## Finding the biaxial strain in its plane at which GeSe (single layer) reaches a given maximum zone-centre phonon frequency without LO shift

The task is to determine the biaxial strain in its plane that brings the maximum zone-centre phonon frequency without LO shift of GeSe (single layer) to 233.50 cm⁻¹, allowing a deviation of 0.60 cm⁻¹. Each run is an AM05 calculation in SIESTA 5.4.2. Consider only -1.5, 0, +1.5 and +3 %, since runs at any other setting are not possible here.

At +1.5 %, the calculation yields 242.26 cm⁻¹.

The result exceeds the target. With only one run the direction is unknown, so we calculate at −1.5 % as well and obtain 233.88 cm⁻¹.

This lies within the tolerance, and the search ends.